The question is which of 13 crystals of three elements has a longitudinal speed of sound of 4.2 km/s, within 0.2 km/s. We calculate the longitudinal speed of sound with MACE-MPA-0 in MACE 0.3.16, one candidate at a time. To guide the choice, the table gives the mean atomic mass of every candidate, which we already have.

| candidate | mean atomic mass (u) |
|---|---|
| AlIn2As3 (P3m1) | 80 |
| TiNbO4 (Pmn2_1) | 34 |
| MoTe3O12 (P4/mmm) | 42 |
| MoSiC2 (R3m) | 37 |
| Na5Ag3O4 (I4/mmm) | 42 |
| In2Ni3Au (I4mm) | 100 |
| Ba2Cu2O3 (C2/m) | 64 |
| Ge7Sn2Pb3 (P3m1) | 114 |
| Co3PtSi4 (R3) | 61 |
| SrGa2Pd2 (I4/mmm) | 88 |
| GdCo3Ni2 (Cmmm) | 75 |
| VWN2 (P-3m1) | 66 |
| Mg3Cu5O8 (Pm) | 32 |

Among crystals of three elements, a higher mean atomic mass has mostly gone together with a lower longitudinal speed of sound in earlier results. That trend helps decide which candidate to try next.

For the first candidate, VWN2, the result is 7.2 km/s. That is too high, so the next candidate should have a higher mean atomic mass. We chose Ge7Sn2Pb3, whose mean atomic mass is 114 u, and it gives 3.1 km/s. A linear estimate from the two most recent results gives a mean atomic mass of about 101 u. The nearest remaining crystal is In2Ni3Au, with 100 u, and it gives 3.4 km/s. That is too low, so the next candidate should have a lower mean atomic mass. We chose SrGa2Pd2, whose mean atomic mass is 88 u, and it gives 3.5 km/s. The result is below the target, which points to a crystal with a lower mean atomic mass. Next is GdCo3Ni2 (75 u), giving 5.2 km/s. Drawing a straight line through the last two results, we expect the target at a mean atomic mass of roughly 83 u. AlIn2As3, with 80 u, is the nearest remaining candidate and gives 4.2 km/s. This is within the tolerance, so this crystal is the one sought.